Which of 11 crystals that contain gold has an effective hole mass of 0.58 mₑ, give or take 0.03 mₑ? To answer this, we calculate the effective hole mass of one candidate after another, using r2SCAN in the unnamed code. The table below lists the band gap of every candidate, taken from earlier calculations.

| candidate | structure | band gap (eV) |
|---|---|---|
| LiAuTe | Fddd | 1.51 |
| AuCSN | R3m | 1.37 |
| Au3N | ReO3 type | 0.43 |
| LiAuCl2 | R-3m | 1.29 |
| AlAuS2 | P6_3/mmc | 1.97 |
| AgAuO | Cmme | 0.77 |
| Zn2AlAuTe4 | I-42m | 1.24 |
| Sc4Au4Ge3Sn | P-43m | 0.34 |
| Na6AgAuO4 | Cmmm | 2.11 |
| AlGaAu2O4 | R-3m | 0.54 |
| GaAuSnS4 | I-4 | 1.27 |

We can guide the search with a trend seen in earlier results for crystals that contain gold: where the band gap is larger, the effective hole mass is mostly larger as well.

1. Our first choice is AgAuO. Its effective hole mass is 0.39 mₑ.
2. That falls short of the target, so we move to GaAuSnS4, which has a larger band gap of 1.27 eV. The calculation gives 0.43 mₑ.
3. Because the value is below the target, we look for a larger band gap and take AuCSN (1.37 eV). Its result is 0.60 mₑ.

This crystal is therefore the one we were looking for, and the search ends here.